The aim is to find the pressure at which Cs2TiCl6 (Fm-3m) has a maximum zone-centre phonon frequency without LO shift of 331 cm⁻¹, to within 2 cm⁻¹. The runs use PET-OMat-S+D3(BJ) in UPET 0.3.1. Calculations can be done at 0, 1.5, 3, 4.5 and 6 GPa and at no other setting.

At 4.5 GPa, the result is 337 cm⁻¹. That is too high. One run alone does not tell which way to go, so the next is at 6 GPa. It gives 345 cm⁻¹. The linear estimate from the last two runs is about 3.4 GPa. The closest available setting is 3 GPa, and it gives 331 cm⁻¹. Good enough. The search is finished.